### Finding the pressure that gives Cu (fcc) the Fermi velocity I want

The question is at which pressure the Fermi velocity of Cu (fcc) reaches 10.943 ×10⁵ m/s, within 0.005 ×10⁵ m/s, and WC calculations in FLEUR are used to find it. These calculations start from structures that had already been relaxed with PBEsol. Only 0, 1.5, 3 and 6 GPa are available as settings for the runs.

Starting at 1.5 GPa, the calculation yields 10.916 ×10⁵ m/s.

That is too low, and since a single run does not show which way to go, a second run was made at 3 GPa, giving 10.941 ×10⁵ m/s.

That is within the tolerance of the target, so the search stops here.